The question is which isotropic strain gives SiO2 (rutile) a pressure of -10 GPa, within 1 GPa. Runs at several settings with LDA in the unnamed plane-wave code answer it. For reference, the available settings are +0.6, +1.2, +1.8, +2.4 and +3 %, and no others.

Starting at +1.8 %, the calculation gives -15 GPa.

It is known that compressing the lattice raises the pressure. With the current value too low, the next setting to try is +1.2 %, which yields -11 GPa. With this, the target of -10 GPa is reached within the tolerance, and no further runs are needed.